Share of Pt replaced by Cu required for a target lattice parameter c of PtSi (Pnma)

Calculations with PET-OMat-S in UPET 0.3.1 determine the share of Pt replaced by Cu at which the lattice parameter c of PtSi (Pnma) comes to 5.9525 Å, within 0.0006 Å. Calculations are available only at 0, 6.25, 12.5 and 25 %.

First run: 25 %, with 5.9597 Å. Since the first run, at an extreme setting, came out too high, only the settings on one side remain. Setting 12.5 % follows and gives 5.9525 Å. The target 5.9525 Å is met within the tolerance, which ends the search after two runs.